**Share of Sb replaced by Bi required for a given lattice parameter c in Sb2Te2Se (R-3m)**

The aim is the share of Sb replaced by Bi giving Sb2Te2Se (R-3m) a lattice parameter c of 10.525 Å, within 0.009 Å, found by r2SCAN+D3(BJ) calculations in VASP 6.6.1. The runs are restricted to 0, 25, 50, 75 and 100 %.

The search starts at 50 %, with 10.503 Å. To learn which way raises the value, which is too low, a second run at 100 % follows, with 10.583 Å. A straight line through the last two runs reaches the target at about 64 %, and the nearest available setting, 75 %, gives 10.546 Å. Between the neighbouring settings 50 % and 75 %, the result passes 10.525 Å, but neither setting comes within the tolerance. 75 % comes closest, with 10.546 Å. A linear estimate puts the target at about 63 %.